At which biaxial strain in the (001) plane does the minimum direct gap of Al2AsP (Pmn2_1) reach 1.578 eV, within 0.005 eV? PBEsol calculations in VASP 6.6.1 answer this. The available settings are -0.8, 0, +0.8 and +1.6 %, and no others.

The first run, at 0 %, gives 1.566 eV. Too low. With a single point the direction is unknown, so we try -0.8 %, which gives 1.589 eV. No setting reaches the target 1.578 eV within the tolerance. The target lies between the results for the neighbouring settings -0.8 % and 0 %, and the closer one is -0.8 % with 1.589 eV. Linear interpolation puts the target at about -0.42 %.